Strain along [1-100] under uniaxial stress as a means of setting the band gap of AlN (wurtzite)

At which strain along [1-100] under uniaxial stress does the band gap of AlN (wurtzite) come to 4.098 eV, within 0.020 eV? This question is addressed by PBEsol calculations performed with VASP. The search is restricted to the discrete settings -3, -1.5, 0, +1.5 and +3 %.

A first run is performed at -3 % and gives 4.254 eV. With the extreme setting yielding an excessive value in the first run, the remaining candidates all lie on a single side. The subsequent calculation at 0 % returns 4.112 eV. This value meets the target within the tolerance, and no further calculations are required.